Task: set the pressure so that the change in volume per atom of ZrAl3 (I4/mmm) is -3.42 %, within 0.20 %. Method: r2SCAN. Program: GPAW. Runs are possible only at 2, 4, 6 and 8 GPa.

At 6 GPa, the first run gives -4.79 %.

Too low. With one run, the way to go is unclear. The second run, at 2 GPa, gives -1.73 %.

The last two runs define a straight line. It meets the target near 4.2 GPa. The closest setting is 4 GPa, which gives -3.32 %.

This is within the tolerance. The search ends.